**Search over thickness of a film with (110) faces for a chosen ionisation energy of AlN (zinc blende)**

Calculations with PBE in VASP 6.6.1 were used to find at which thickness of a film with (110) faces the ionisation energy of AlN (zinc blende) came to 5.44 eV, within 0.02 eV. The runs were restricted to the following settings: 4.7, 7.8, 10.9 and 14 Å.

Starting at 14 Å, the calculation returned 5.61 eV.

The value from the first run was too high, and that run had already used a setting at the limit of the range. This left settings on one side only. The run with 10.9 Å gave 5.56 eV.

Since the previous step had not gone far enough, the next run went on to 4.7 Å. It gave 5.16 eV.

With the target between the values found at 4.7 Å and 10.9 Å, a run at 7.8 Å, within that range, followed and gave 5.45 eV.

This was within the tolerance, and the search ended.